Here we search for the strain along [001] under uniaxial stress at which the uniaxial stress of AgSbS2 (C2/c) equals −0.25 GPa to within 0.05 GPa, using MACE-MPA-0 in MACE. The workflow supports runs at -1.5, -0.75, +0.75 and +1.5 % and at no other settings.

Our first run is at −1.5 % and gives −0.47 GPa. With the value too low at this point, the physics helps: more stretching needs more tensile stress. Following that, the next setting is −0.75 %, which gave −0.23 GPa. That is inside the tolerance for a target of −0.25 GPa, so we stop after two runs. For reference, interpolation between the runs gives about −0.812 % for exactly −0.25 GPa.